# Determination of the biaxial strain in the (111) plane at which MgZnAl4O8 (F-43m) attains a specified mean nearest-neighbour distance

This entry documents a search for the biaxial strain in the (111) plane at which MgZnAl4O8 (F-43m) attains a mean nearest-neighbour distance of 1.9303 Å (tolerance 0.0010 Å), using PBEsol in VASP. Calculations are available only at the following settings: -0.75, 0, +0.75 and +1.5 %.

A first calculation at +0.75 % gives 1.9275 Å.

As stretching a crystal usually moves its atoms apart, and the value obtained so far was too low, the search continued with +1.5 %. The result was 1.9323 Å.

The closest result, 1.9323 Å, was obtained with +1.5 %, but it is not within the tolerance. Neither is the result of the neighbouring setting. The two settings, +0.75 % and +1.5 %, give values on either side of 1.9303 Å, and a linear estimate places the target at approximately +1.19 %.